Data on SnPbSeS (R3m): in-plane stress versus biaxial strain in the (0001) plane

The search described below seeks the biaxial strain in the (0001) plane at which SnPbSeS (R3m) has an in-plane stress of 1.63 GPa, within 0.20 GPa, with every run done with PBEsol in VASP. Runs are available at -2, -1, +1 and +2 % and at no other settings, which means the setting in question can only be one of these.

The first run, at -2 %, gives -1.61 GPa. It is known that more stretching needs more tensile stress. With the current value too low, this pointed the search toward -1 %, and the run there gave -0.81 GPa.

From a straight line through the last two runs, the target should be reached at about +2.0 %. The next run is therefore made at +2 %, the nearest setting available, and gives 1.49 GPa. That is close enough to 1.63 GPa to fall within the tolerance, and no further runs were needed.